A target elastic constant C12 among crystals of space group P4/mmm that contain sulfur

Among 9 crystals of space group P4/mmm that contain sulfur, we look for one with an elastic constant C12 of 72.09 GPa, to within 2.00 GPa. Candidates are calculated one after another with PET-OMAD-S in UPET. From earlier calculations, the mean nearest-neighbour distance of every candidate is known. The values are:

| candidate | mean nearest-neighbour distance (Å) |
|---|---|
| Hf2W2PbS6 | 2.50 |
| Ge2SeS | 2.73 |
| Li2Mg3As2S | 2.60 |
| TiSF2 | 2.03 |
| LaSc2S4I | 2.59 |
| YPbPS | 2.87 |
| HfSF2 | 2.15 |
| ZrSF2 | 2.17 |
| MgHgS2 | 2.67 |

For crystals of space group P4/mmm that contain sulfur, earlier results indicate that the elastic constant C12 is mostly higher where the mean nearest-neighbour distance is larger. The choice of candidates follows this trend.

The search begins with Hf2W2PbS6, which gives 39.81 GPa. Since the value is below the target, we move to a larger mean nearest-neighbour distance and take YPbPS, whose mean nearest-neighbour distance is 2.87 Å. The result is 76.26 GPa. A straight line through the last two results puts the target at a mean nearest-neighbour distance of about 2.83 Å. Of the remaining candidates, Ge2SeS comes nearest (2.73 Å). It gives 72.09 GPa. The result is within the tolerance, so this is the crystal that was looked for.